To identify a crystal with an estimated Vickers hardness of 13.62 GPa (tolerance 0.30 GPa) among 9 crystals of space group P-4m2, candidates were calculated sequentially with MACE-MPA-0+D3(BJ) in MACE. Values of volume per atom for each candidate, from earlier calculations, are listed below.

| candidate | volume per atom (Å³) |
|---|---|
| GaAlP2 | 20.22 |
| Al2GaInSb4 | 30.20 |
| Al2GaInN4 | 11.78 |
| GaInSb2 | 31.63 |
| GaIn3Sb2As2 | 30.20 |
| GaIn3As2P2 | 25.73 |
| InAlSb2 | 31.63 |
| Al3BP2N2 | 12.72 |
| GaAlSb2 | 28.80 |

In earlier results for crystals of space group P-4m2, volume per atom and estimated Vickers hardness mostly change in opposite directions. Candidates are chosen accordingly.

Al2GaInSb4 is calculated first and gives 3.49 GPa. Below target. Next is Al2GaInN4, with a smaller volume per atom (11.78 Å³). Result: 13.73 GPa. With this result the target of 13.62 GPa is met. This is the crystal sought.